For TiRuS4 (Cmmm), we look for the pressure that brings the lattice parameter c to 3.4613 Å, allowing a tolerance of 0.0040 Å. Each run is a PBEsol calculation in VASP 6.6.1. The settings open to us are limited to 0, 2.5, 5, 7.5 and 10 GPa, so only these can be considered.

A first run at 0 GPa gives a value of 3.4851 Å. The result is too high. Physics helps with the next choice here: pressure usually shortens the lattice parameters. Following this, we move to 2.5 GPa, which gives 3.4633 Å. This is within the tolerance, so the search ends here.